Crystals that contain hafnium: identification of a crystal with a target formation energy

The task is to find which of 9 crystals that contain hafnium has a formation energy of -2.35 eV/atom, within 0.10 eV/atom. The formation energy is calculated for one candidate at a time with PBE in Quantum ESPRESSO.

Values of volume per atom for each candidate, from earlier calculations, are listed below.

| candidate | structure | volume per atom (Å³) |
|---|---|---|
| Hf3V2N5 | Immm | 10.84 |
| MgHfZn3O6 | R3m | 12.28 |
| MgHf2IN3 | P4/mmm | 15.28 |
| HfCo2 | cubic Laves | 13.58 |
| Sr2ZrHfO6 | P4/mcc | 14.08 |
| HfTiV2Zn12 | I4/mmm | 14.82 |
| Hf2NiRu | P4/mmm | 16.63 |
| HfWO4 | P4/mmm | 10.51 |
| HfO2 | Pca2_1 | 11.29 |

Among crystals that contain hafnium, a larger volume per atom has mostly been found together with a higher formation energy in earlier results. This trend is used to select candidates.

For HfTiV2Zn12, the first candidate, the calculated formation energy is -0.11 eV/atom.

Since the value is above the target, Hf3V2N5 is chosen next for its smaller volume per atom of 10.84 Å³. It yields -1.40 eV/atom.

Too high. Moving to a smaller volume per atom, the next run is HfWO4 (volume per atom 10.51 Å³), with a result of -2.36 eV/atom.

This is the required crystal. The search is complete after three runs.